Calculations with MACE-MPA-0 in MACE serve to find the biaxial strain in the (10-10) plane that brings the volume per atom of ScAlN2 (R-3m) to 10.533 Å³, to within 0.030 Å³. Calculations are available only at 0, +1.2, +2.4 and +3.6 %, so the answer must be chosen from these settings.

At 0 %, the starting point, the result is 10.029 Å³. The value so far is too low. Since stretching a crystal usually gives it more volume, the next run uses +2.4 %, which gives 10.372 Å³. A straight line through the last two runs reaches the target near +3.5 %. The nearest available setting, +3.6 %, gives 10.551 Å³. This agrees with the target of 10.533 Å³ within the tolerance, so the search ends after three runs.

A complete list of the runs, in the order they were made, appears in the table below.

| strain (%) | volume per atom (Å³) |
|---|---|
| 0 | 10.029 |
| 2.4 | 10.372 |
| 3.6 | 10.551 |